## Finding the pressure that gives Ga3AlN4 (P3m1) a chosen minimum direct gap

Using HSE06@PBE in GPAW, we search for the pressure that gives Ga3AlN4 (P3m1) a minimum direct gap of 4.349 eV, within 0.040 eV. The crystal structures had been relaxed with PBEsol before these calculations. At settings other than 0, 5, 10 and 20 GPa, no runs could be done.

The first run, at 5 GPa, gives 3.867 eV. Too low so far, and with only one run the direction is not known. A second run at 0 GPa gives 3.662 eV.

A linear estimate based on the last two runs points to about 16.8 GPa. We therefore run at 20 GPa, the closest available setting, and obtain 4.376 eV. This meets the target within the tolerance, which ended the search.